### Biaxial strain in the (110) plane needed for a target density in WMoO6 (P4mm)

At which biaxial strain in the (110) plane does the density of WMoO6 (P4mm) reach 5.505 g/cm³, within 0.020 g/cm³? Calculations with CHGNet 0.3.0 in the chgnet package answer this. The data set covers -1.2, 0, +1.2 and +2.4 % and no other settings.

First run: at 0 %, 5.378 g/cm³. So far the result is too low. We know that stretching a crystal usually lowers its density. This points to -1.2 %, which gives 5.497 g/cm³. This is close enough to 5.505 g/cm³. The search is complete.